### Finding the biaxial strain in the (10-10) plane that gives Al4C3 (R-3m) the wanted band gap

Using PBEsol in SIESTA, we search for the biaxial strain in the (10-10) plane that gives Al4C3 (R-3m) a band gap of 0.95 eV, within 0.02 eV. Calculations were possible only at -3, -2, -1 and 0 %.

Our first run is at 0 %, and it comes out at 1.19 eV.

Because the starting setting was already at the edge of the range, a result that is too high leaves the search with only one direction to move in. Trying -1 % next gives 1.09 eV.

From the last two runs, a linear estimate gives about -2.4 %. We take the nearest available setting, -2 %, and obtain 0.95 eV.

With this result inside the tolerance, we can stop the search.